We looked for the biaxial strain in the (001) plane at which the strain normal to the plane of HgCl2 (Pnma) comes to 0.7 %, allowing a tolerance of 0.1 %. Each run used PET-OMat-S+D3(BJ) in UPET. Bear in mind that we can only look at -1, -0.5, +0.5 and +1 %, since those are the settings for which runs can be done here.

The first run, at -1 %, gives 1.6 %. The value so far is too high. Since a crystal that is stretched in a plane usually gets thinner across it, the next setting to try is +0.5 %, which gives -0.7 %.

A straight-line estimate through the last two runs lands at about -0.41 %. Since -0.5 % is the nearest available setting, that was run next, giving 0.8 %. The search is finished: the result lies within the tolerance, reached in three runs.